**Among crystals of space group P422, a crystal with the wanted elastic constant C11**

We want to find which of 12 crystals of space group P422 has an elastic constant C11 of 361.1 GPa, within 10.0 GPa. We calculate the elastic constant C11 for one candidate at a time with PET-OMat-S in UPET 0.3.1. The table below lists the mean nearest-neighbour distance for each candidate, taken from earlier calculations.

| candidate | mean nearest-neighbour distance (Å) |
|---|---|
| HfTi2NbO8 | 1.938 |
| In8Co2AgAu | 2.840 |
| Nb8Ni2SiSb | 2.597 |
| Nb8GaNi2Si | 2.586 |
| TiWTe8 | 2.851 |
| Nb8AlNi2Si | 2.584 |
| HfTi2RuO8 | 1.959 |
| ZrMoTe8 | 2.880 |
| TaWS8 | 2.289 |
| TaNbTe8 | 2.884 |
| HfWTe8 | 2.875 |
| In8Ni2AgAu | 2.835 |

Among crystals of space group P422, a larger mean nearest-neighbour distance mostly goes with a lower elastic constant C11, according to earlier results. This guides which candidate I pick next. Our first calculation treats In8Ni2AgAu and gives an elastic constant C11 of 92.6 GPa. With the result below the target, we turn to a smaller mean nearest-neighbour distance. The candidate HfTi2RuO8 has a mean nearest-neighbour distance of 1.959 Å and gives 360.3 GPa. This matches 361.1 GPa within the tolerance, so the search ends here after two runs.